To find which of 12 crystals of three elements has a Debye temperature of 239 K within 10 K, I calculated the Debye temperature for one candidate at a time with SevenNet-l3i5 in SevenNet.

The volume per atom of every candidate is available from previous calculations, listed below.

\begin{tabular}{lrr}
\hline
candidate & structure & volume per atom (Å³) \\
\hline
YScN2 & P4/mmm & 13.3 \\
MnFeNi2 & P-6m2 & 10.8 \\
Si4Se7S & C2 & 27.0 \\
TiTeO4 & Cmmm & 12.4 \\
VFe3N & Pm-3m & 10.2 \\
TaAgRu2 & Heusler & 15.9 \\
HfSi5Ge6 & C2 & 22.7 \\
Sn2TeS & P4/mmm & 28.8 \\
Ta4Si7Ge & Imm2 & 14.7 \\
Zr3HfN4 & Pm-3m & 12.1 \\
FeNiPt2 & P2/m & 13.8 \\
LaNiPt4 & Cmmm & 18.2 \\
\hline
\end{tabular}

For crystals of three elements, previous results suggest that the volume per atom and the Debye temperature tend to move in opposite directions. So a candidate with a larger volume per atom is likely to have a lower Debye temperature.

For Ta4Si7Ge, the first one tried, the Debye temperature is 415 K. That is too high, so the next candidate should have a larger volume per atom: LaNiPt4, with 18.2 Å³. It gives 245 K. So this crystal is the one, found after two runs.